Using PBE in VASP, we calculate the formation energy of 13 crystals of four elements one by one until one reaches -1.34 eV/atom, within 0.10 eV/atom.

The table below lists the mean nearest-neighbour distance of each candidate, taken from earlier calculations.

| candidate | structure | mean nearest-neighbour distance (Å) |
|---|---|---|
| BaMn2CdO6 | P-6m2 | 2.084 |
| LaPb2BiO6 | P4/mmm | 2.361 |
| In3BAs2P2 | R3m | 2.384 |
| LuScAl2O6 | R32 | 1.939 |
| Cd2SnTeSe2 | P3m1 | 2.938 |
| Zn3Pb3Se4S2 | P4mm | 2.559 |
| Ca2Zn2SeS3 | P3m1 | 2.515 |
| SrCaTi2O6 | Cmcm | 2.081 |
| LaYRu6B4 | P6/mmm | 2.338 |
| KNaPbN2 | P-4m2 | 2.468 |
| TaVIn2O8 | Amm2 | 1.845 |
| Sr2MnSnO6 | P-3m1 | 2.081 |
| MgZn4CuO6 | P3m1 | 1.990 |

Earlier data on crystals of four elements show a tendency that helps here. Those with a larger mean nearest-neighbour distance mostly also have a higher formation energy, and the next candidate is chosen accordingly.

1. The search starts with Cd2SnTeSe2, which gives -0.40 eV/atom.
2. That is too high, so the next candidate has a smaller mean nearest-neighbour distance: Zn3Pb3Se4S2, with 2.559 Å. It gives -0.39 eV/atom.
3. With Zn3Pb3Se4S2 the value moved away from the target. The mean nearest-neighbour distance is a useful guide but not a complete one, so we continue. Since the result lies above the target, we turn to a crystal with a smaller mean nearest-neighbour distance. This is LaPb2BiO6, at 2.361 Å, and it gives -1.34 eV/atom.

This crystal is the one that was looked for, so the search ends here.